## Finding the strain along [0001] under uniaxial stress at which Al3GaO6 (R3) reaches a set minimum direct gap

Search over strain along [0001] under uniaxial stress for Al3GaO6 (R3). Target minimum direct gap: 4.539 eV within 0.005 eV. Each run is a WC calculation in GPAW 26.7.0. The input structures had been relaxed with PBE first. The choice is limited to -3, -2, -1 and 0 %. Runs at other settings are not possible.

Run 1, at -2 %: 4.480 eV. The value lies below the target. A second run at 0 % should show the direction. It gives 4.539 eV. This lies within the tolerance. The search ends.